A crystal with a minimum direct gap of 3.729 eV, within 0.100 eV, was searched for among 10 crystals of space group R3. To this end, the minimum direct gap was computed with FLEUR, using PBEsol, for one candidate at a time. Prior to these calculations, all structures were relaxed at the r2SCAN level. Values of the mean atomic mass, available for all candidates beforehand, are collected below.

| candidate | mean atomic mass (u) |
|---|---|
| Ag3SBr | 87.11 |
| Sc3GaO6 | 30.06 |
| Sc2AlInO6 | 32.77 |
| GaIn3S6 | 60.65 |
| LaYAl2O6 | 37.78 |
| ZnCdSn2O6 | 51.12 |
| Li2ZrTeO6 | 32.87 |
| ScIn3O6 | 48.54 |
| YIn3O6 | 52.94 |
| AlGa2N3 | 34.74 |

For crystals of space group R3, earlier results indicate that the minimum direct gap is mostly smaller when the mean atomic mass is higher. This relation was applied in selecting the candidates. Initially, ScIn3O6 was calculated, and its minimum direct gap was found to be 2.253 eV. The result lay below the target. Accordingly, a candidate with a lower mean atomic mass was selected, namely Sc3GaO6 (30.06 u), which gave 4.342 eV. According to a linear estimate, the target corresponded to a mean atomic mass of about 35.48 u. The next candidate was AlGa2N3 (34.74 u), which gave 2.551 eV. A straight line through the last two results put the target at a mean atomic mass of about 31.66 u. Of the candidates left, Sc2AlInO6 came nearest, at 32.77 u, and gave 3.865 eV. Since the value exceeded the target, Li2ZrTeO6, with a higher mean atomic mass of 32.87 u, was calculated next, yielding 3.507 eV. The search did not yield the wanted crystal. According to the rule followed and the results collected, its mean atomic mass should lie between 32.77 u and 32.87 u. No candidate that remains untried has a mean atomic mass in this interval. The closest result was obtained for Sc2AlInO6, for which 3.865 eV was computed.